## Which of the crystals that contain gallium has the wanted band gap

Among 12 crystals that contain gallium, a crystal with a band gap of 1.0 eV, within 0.1 eV, is sought. Each band gap comes from a TASK calculation in GPAW, done one candidate after another. Before these calculations, all structures were relaxed with r2SCAN.

Below, the known mean atomic mass is given for each candidate.

| candidate | mean atomic mass (u) |
|---|---|
| Al2Ga3As5 (Imm2) | 63.8 |
| Ga4BiP3 (P-43m) | 72.6 |
| GaTlS2 (I222) | 84.6 |
| GaBSb2 (P-4m2) | 81.0 |
| GaSb (zinc blende) | 95.7 |
| GaP (wurtzite) | 50.3 |
| LiGaS2 (I-42d) | 35.2 |
| GaN (rock salt) | 41.9 |
| GaAgHg2SeS3 (Cm) | 94.2 |
| YGaIn2N4 (Pm) | 55.5 |
| Al3Ga5As8 (Cm) | 64.3 |
| Al4GaP4N (Imm2) | 31.6 |

Among crystals that contain gallium, a higher mean atomic mass has mostly gone with a smaller band gap in earlier results. The search uses this as a guide.

The first candidate is GaN, with a band gap of 1.7 eV.

Since the result is too high, YGaIn2N4 is chosen for its higher mean atomic mass (55.5 u). It gives 1.5 eV.

Using a straight line through the last two results, the target mean atomic mass is about 89.5 u. Among the remaining candidates GaAgHg2SeS3 is closest, at 94.2 u, and yields 1.1 eV.

The search is complete, since this crystal's result is within the tolerance.